Out of 10 crystals of space group Pnma that contain tin, we want the one with a volume per atom of 21.478 Å³, give or take 0.600 Å³. Each candidate gets its own PBEsol run in VASP.

We don't have to calculate the mean atomic mass. It's already known for every candidate:

\begin{tabular}{lr}
\hline
candidate & mean atomic mass (u) \\
\hline
InSnBr3 & 94.65 \\
AuSn & 157.84 \\
Al2SnO5 & 31.58 \\
SnSe & 98.84 \\
HfSnO3 & 69.04 \\
MgSnO3 & 38.20 \\
CePtSn & 151.30 \\
GaSnBO4 & 37.61 \\
CeNiSn & 105.84 \\
K2SnO3 & 40.82 \\
\hline
\end{tabular}

Earlier results for crystals of space group Pnma that contain tin show a pattern. Those with a higher mean atomic mass mostly have a larger volume per atom. We use that to pick the next candidate.

1. The first run is HfSnO3, and it gives 13.773 Å³.
2. Below target. Next is CeNiSn, whose mean atomic mass is higher, at 105.84 u. We get 20.326 Å³.
3. Too low. So next we want a higher mean atomic mass. That's CePtSn, at 151.30 u. It gives 22.068 Å³.

That matches 21.478 Å³. This is the one. It took three runs.